### Identification of a crystal with a given volume per atom among crystals that contain titanium

This section searches 8 crystals that contain titanium for a volume per atom of 17.155 Å³ within 0.300 Å³, calculating one candidate at a time with PBE in SIESTA. The candidates are listed below with their mean atomic mass, which is known beforehand.

| candidate | structure | mean atomic mass (u) |
|---|---|---|
| Ti2ZnNiO6 | R3 | 31.6 |
| HfTi3O8 | Cmmm | 37.5 |
| Ti3Ag | Cu3Au type | 62.9 |
| TiCu | CsCl type | 55.7 |
| Ti3NbN4 | Cmmm | 36.6 |
| TiTaAl3Co | Amm2 | 61.4 |
| TiNbSi2 | P-6m2 | 49.2 |
| Ti2Pt2SiGe | P-4m2 | 97.8 |

In earlier results for crystals that contain titanium, the mean atomic mass and the volume per atom mostly rise together, a higher mean atomic mass corresponding to a larger volume per atom. This trend directs the search.

1. For TiTaAl3Co, the first candidate, the calculation gives 15.116 Å³.
2. Since the value is too low, the search moves to a higher mean atomic mass and takes Ti3Ag (62.9 u), which yields 17.199 Å³.

With this result the search among the crystals is complete, after two runs.